The aim is to find the biaxial strain in the (0001) plane at which the volume per atom of SiP2O7 (P6_3/m) reaches 11.4 Å³, within 0.1 Å³, using PBEsol calculations in VASP. The available settings are -1.5, 0, +1.5 and +3 %, and runs at settings in between are not possible.

A first run at 0 % comes out at 11.7 Å³.

Our value at this stage is too high, and stretching a crystal usually gives it more volume. The next setting is therefore -1.5 %, with a result of 11.4 Å³.

That is close enough to 11.4 Å³, and the search stops after two runs.